Which of these 11 crystals of space group Pmm2 that contain oxygen has a minimum direct gap of 3.77 eV, to within 0.04 eV? We find out by calculating candidates one after another with vdW-DF-cx in SIESTA 5.4.2. All structures used here come from an earlier relaxation with PBEsol.

Here is the known mean atomic mass for every candidate.

<table>
<tr><th>candidate</th><th>mean atomic mass (u)</th></tr>
<tr><td>BaHf2PbO6</td><td>79.8</td></tr>
<tr><td>Sr2ZrHfO6</td><td>54.1</td></tr>
<tr><td>Ba2SrHf3O9</td><td>69.4</td></tr>
<tr><td>Sr2ZrSnO6</td><td>48.1</td></tr>
<tr><td>KLaZr2O6</td><td>45.6</td></tr>
<tr><td>BaSrZr2O6</td><td>50.3</td></tr>
<tr><td>Sr2ZrTiO6</td><td>41.0</td></tr>
<tr><td>SrMgZrHfO6</td><td>47.8</td></tr>
<tr><td>Ba2SrZr3O9</td><td>52.0</td></tr>
<tr><td>KLaHf2O6</td><td>63.1</td></tr>
<tr><td>KLaTi2O6</td><td>37.0</td></tr>
</table>

Earlier work on crystals of space group Pmm2 that contain oxygen gives a useful rule of thumb: higher mean atomic mass, mostly larger minimum direct gap. That is what steers the next pick.

1. Starting with BaSrZr2O6, we get a minimum direct gap of 3.47 eV.
2. The result is below target, so a higher mean atomic mass is called for. Sr2ZrHfO6 has 54.1 u and comes out at 3.78 eV.

The search is done, since this crystal is the match. Total: two runs.